At what biaxial strain in the (0001) plane does the mean nearest-neighbour distance of BaSrTi2O6 (R3m) come to 2.0626 Å, within 0.0005 Å? This is settled by calculations with Quantum ESPRESSO using PBEsol. It should be kept in mind that the available settings are limited to -2, -1, 0, +1 and +2 %.

A calculation at -2 % provides the starting value of 2.0636 Å. A value that is too high at the very end of the range leaves only the settings on one side to be tried, and the search accordingly moved to -1 %, where the result was 2.0623 Å. With 2.0623 Å at -1 %, the target of 2.0626 Å is met after two runs. Exactly 2.0626 Å would, by interpolation between the runs, be attained near -1.23 %.